A search among selenium-doped crystals that contain sulfur for a specified substitution energy

This brief records a search among 12 selenium-doped crystals that contain sulfur for a substitution energy of 0.289 eV (tolerance 0.050 eV). Each candidate is calculated in turn with GPAW at the PBE+D3(BJ) level. For each candidate, the change in volume per atom has already been calculated. These values are as follows.

| candidate | crystal structure | defect | change in volume (%) |
|---|---|---|---|
| Sn2TeS3 | P3m1 | Se-doped, cell of 24 atoms | −0.8 |
| Bi4Te3S3 | R3m | Se-doped, cell of 30 atoms | 0.6 |
| MoSnS4 | P-6m2 | Se-doped, cell of 24 atoms | 0.8 |
| WMoTeS3 | P3m1 | Se-doped, cell of 36 atoms | 0.6 |
| TaS2 | CdI2 type | Se-doped, cell of 27 atoms | 0.9 |
| Ta3NbS8 | Pmm2 | Se-doped, cell of 24 atoms | 0.8 |
| W2SnS6 | P3m1 | Se-doped, cell of 36 atoms | 0.5 |
| BiSI | Pnma | Se-doped, cell of 24 atoms | 1.0 |
| ZrHfS4 | P-3m1 | Se-doped, cell of 24 atoms | 0.9 |
| NbWTeS3 | P3m1 | Se-doped, cell of 24 atoms | 1.7 |
| ReMoTeS3 | P3m1 | Se-doped, cell of 24 atoms | −0.5 |
| Ga2CS | R3m | Se-doped, cell of 28 atoms | 1.1 |

Among selenium-doped crystals that contain sulfur, a larger change in volume per atom has in earlier results mostly gone together with a higher substitution energy. The search makes use of this tendency.

The search starts with Se-doped Ga2CS, and the result is 0.595 eV. The value lies above the target. Moving to a smaller change in volume per atom, the next choice is Se-doped Bi4Te3S3 (change in volume per atom: 0.6 %), with the result 0.215 eV. Since the value falls short of the target, the next candidate has a larger change in volume per atom. This is Se-doped MoSnS4 (0.8 %), which yields 0.277 eV. This candidate satisfies the target within the tolerance, which completes the search after three runs.